Here's the question: at which biaxial strain in the (001) plane does the mean nearest-neighbour distance of ZnCdTeSe (Pm) reach 2.5686 Å, to within 0.0020 Å? We answer it with Stillinger-Weber calculations in LAMMPS. The runs available to us cover -2, -1, 0, +1 and +2 %, and nothing in between.

Starting with 0 %, the result is 2.5598 Å. So far the result is too low. We know that stretching a crystal usually moves its atoms apart. That points us to +1 %, which comes out at 2.5694 Å. So we are within the tolerance of the target and can stop here. If we interpolate between the runs, we'd hit exactly 2.5686 Å at roughly +0.92 %.